Which of 10 crystals that contain antimony has a mean nearest-neighbour distance of 2.451 Å, within 0.040 Å? The mean nearest-neighbour distance is calculated with vdW-DF3-opt2 in Quantum ESPRESSO for one candidate at a time. The following table gives the known mean atomic mass of every candidate.

```
candidate       structure  mean atomic mass (u)
ZnNiSb       half-Heusler                 81.94
InNiSb       half-Heusler                 98.42
InSb             wurtzite                118.29
Bi2Sb2O3             R-3m                101.35
AlBSbN               P3m1                 43.39
AlIn2Sb3             Imm2                103.65
Al3B3Sb2PN3          P31m                 35.82
InAlSb2            Pmn2_1                 96.33
Al3Ga2InSb6          P3m1                 88.81
GeSb2Te4              R3m                118.08
```

For crystals that contain antimony, previous results indicate that the mean nearest-neighbour distance is mostly larger where the mean atomic mass is higher. The search uses this to select candidates.

Al3Ga2InSb6 is taken first, with a result of 2.690 Å.

Since the value is too high, AlBSbN is chosen next for its lower mean atomic mass of 43.39 u. It yields 1.858 Å.

The last two results, joined by a straight line, point to a mean atomic mass of about 75.76 u. The next candidate is ZnNiSb, whose mean atomic mass of 81.94 u comes closest, and it gives 2.556 Å.

After three runs, the search closes without a crystal of the required kind. The rule applied throughout, together with the values obtained, points to a mean atomic mass between 43.39 u and 81.94 u, yet no remaining candidate lies in that range. Of the computed crystals, ZnNiSb comes nearest, with 2.556 Å.